## Search among crystals of two elements for a set maximum zone-centre phonon frequency without LO shift

Task: find which of 13 crystals of two elements has a maximum zone-centre phonon frequency without LO shift of 186.8 cm⁻¹, within 20.0 cm⁻¹. The maximum zone-centre phonon frequency without LO shift is calculated for one candidate at a time, with TPSS in VASP 6.6.1.

Candidates and their known mean atomic mass:

```
candidate,mean atomic mass (u)
CaO (rock salt),28.0
LaBi3 (Cu3Au type),191.5
AlAs (wurtzite),51.0
SiSn (R-3m),73.4
Hg2Sn (antifluorite),173.3
TiO2 (P4_2/mnm),26.6
GaAs (zinc blende),72.3
AlSb (wurtzite),74.4
InN (wurtzite),64.4
AlNi (CsCl type),42.8
Mg2Ge (antifluorite),40.4
HfGe (rock salt),125.6
Mg2Si (antifluorite),25.6
```

In earlier results for crystals of two elements, mean atomic mass and maximum zone-centre phonon frequency without LO shift mostly move in opposite directions. A higher mean atomic mass points to a lower maximum zone-centre phonon frequency without LO shift. The next candidate is picked on that basis. First candidate: AlAs. Its maximum zone-centre phonon frequency without LO shift is 354.5 cm⁻¹. The result is above target. We move to a higher mean atomic mass and pick AlSb (74.4 u). Result: 315.9 cm⁻¹. Above target. Next candidate: Hg2Sn, whose mean atomic mass is higher at 173.3 u. Result: 83.7 cm⁻¹. A linear estimate puts the target at about 129.4 u in mean atomic mass. The nearest candidate left is HfGe, with 125.6 u. Result: 230.1 cm⁻¹. Summary after four runs: the wanted crystal should have a mean atomic mass from 125.6 u to 173.3 u. This estimate comes from the results and the search rule. No remaining candidate fits the interval. The best result was 230.1 cm⁻¹, for HfGe.